Task: find the biaxial strain in the (0001) plane at which SrMg2N2 (P-3m1) has a density of 3.787 g/cm³, give or take 0.006 g/cm³. Each run uses PBEsol in VASP. Bear in mind that the runs are limited to -0.8, 0, +0.8 and +1.6 %.

The first run is at 0 %. It gives 3.827 g/cm³. The current value is too high. It is known that stretching a crystal usually lowers its density. This points towards +1.6 %, which gives 3.741 g/cm³.

A linear estimate from the last two points puts the target near +0.74 %. We run at +0.8 %, the closest setting on offer, and get 3.783 g/cm³. The result falls within the tolerance. No further runs are needed.